Searching among crystals of space group R-3m for a given volume per atom

We look for a volume per atom of 9.95 Å³, within 1.00 Å³, among 12 crystals of space group R-3m. The candidates are calculated one after the other with r2SCAN+rVV10, run in the unnamed plane-wave code. The mean atomic mass of every candidate is known beforehand and is shown below.

```
candidate  mean atomic mass (u)
Bi                          209
MgZnO2                       30
Sb2TeSe2                    106
HfNiSi4                      58
C                            12
Cs2Ge2O3                     66
BaI2                        130
Cs2Sn2O3                     79
Cs2Pb2O3                    104
MgSc2Se4                     61
Nb2Cr3Mo                     73
MgGa3Ni4                     59
```

For crystals of space group R-3m, earlier results suggest a pattern. Where the mean atomic mass is higher, the volume per atom is mostly larger as well. We let this guide the search.

First in line is Cs2Pb2O3. The calculated volume per atom is 26.36 Å³. Too high. To bring the value down, we move to a lower mean atomic mass. The next candidate is MgZnO2 with 30 u, and it gives 9.43 Å³. That value is near enough to the target, and we stop here with this crystal.